For CsAu (CsCl type), the pressure is varied until the minimum direct gap lies within 0.05 eV of 1.51 eV. The minimum direct gap at each setting is calculated with PBE0@PBE in GPAW. Crystal structures were taken from earlier PBEsol relaxations. Runs are available only at 0, 2, 4 and 8 GPa.

We begin at 0 GPa and obtain 2.19 eV. The starting run, at the edge of the range, returned a value above the target. This leaves settings on a single side. The run with 2 GPa follows and yields 1.82 eV.

A linear estimate from the last two runs puts the target near 3.7 GPa. The closest setting available is 4 GPa, and it yields 1.53 eV. This is within the tolerance, and the search ends.